Sought here is the biaxial strain in the (0001) plane at which Li4PCl (R-3m) attains a minimum direct gap of 2.603 eV, within 0.030 eV, as calculated with GLLB-SC in GPAW. Geometries come from an earlier relaxation with PBEsol. At present, runs can be set up at -4.5, -3, -1.5 and 0 % only.

A first run at 0 % results in 2.892 eV. Because the opening run already used the outermost setting and came out too high, the search could move in one direction only. The next run used −1.5 %, with the result 2.826 eV.

At −3 %, beyond the last setting in the same direction, the result is 2.685 eV. The last two runs, joined by a straight line, point to about −3.9 %. Taking the nearest setting, −4.5 %, gives 2.513 eV. Neither −4.5 % nor −3 % comes within the tolerance, although their results enclose 2.603 eV and no setting lies between them. Of the two, −3 % is closer, with 2.685 eV. Interpolating linearly gives about −3.7 % as the point where 2.603 eV would be reached.